This search goes through 11 films with (11-20) faces looking for an ionisation energy of 5.5 eV (tolerance 0.1 eV). Each candidate is calculated on its own, using rev-vdW-DF2 in CP2K. Structures come from an earlier relaxation with PBE. Each candidate's band gap is known from previous calculations and listed below.

| candidate | crystal structure | film | band gap (eV) |
|---|---|---|---|
| AlBN2(11-20) | R3m | 7.2 Å | 1.9 |
| In5As3P2(11-20) | R3m | 6.5 Å | 0.6 |
| ScAl2InN4(11-20) | R-3m | 6.2 Å | 0.2 |
| AlInAsP(11-20) | P3m1 | 10.3 Å | 1.1 |
| Zn4CdSe5(11-20) | R3m | 4.1 Å | 2.2 |
| Al2GaSbAs2(11-20) | P3m1 | 4.2 Å | 1.7 |
| Ga4InAs2P3(11-20) | R3m | 8.0 Å | 1.2 |
| HfTiSi2C4(11-20) | P3m1 | 8.1 Å | 0.9 |
| HfSiC2(11-20) | R3m | 9.9 Å | 0.8 |
| InAuTeSe(11-20) | R3m | 4.5 Å | 1.8 |
| Al2Ga2Sb3As(11-20) | R3m | 10.8 Å | 0.6 |

Earlier work on films with (11-20) faces suggests a rule of thumb: where the band gap is larger, the ionisation energy is mostly higher too. We follow it here. We started with InAuTeSe(11-20). Its ionisation energy comes out at 5.7 eV. Since the value exceeds the target, the next candidate is Al2GaSbAs2(11-20), whose band gap is smaller at 1.7 eV. Its result is 5.5 eV. This is the crystal we were looking for, found after two runs.